**Finding the biaxial strain in the (110) plane that gives GaN (zinc blende) a desired density**

We want to find the biaxial strain in the (110) plane at which GaN (zinc blende) has a density of 6.21 g/cm³, to within 0.02 g/cm³, using PBEsol calculations in VASP 6.6.1. Calculations are available only at the following settings: -2.4, -1.2, 0, +1.2 and +2.4 %.

At 0 %, the first run gives 6.12 g/cm³.

The value so far is too low. Since stretching a crystal usually lowers its density, the next setting to try is −2.4 %, which gives 6.33 g/cm³.

From a linear estimate based on the last two runs, the target should be reached near −1.0 %. The closest setting we can use is −1.2 %, and it yields 6.22 g/cm³.

This is within the tolerance, so the search ends here after three runs.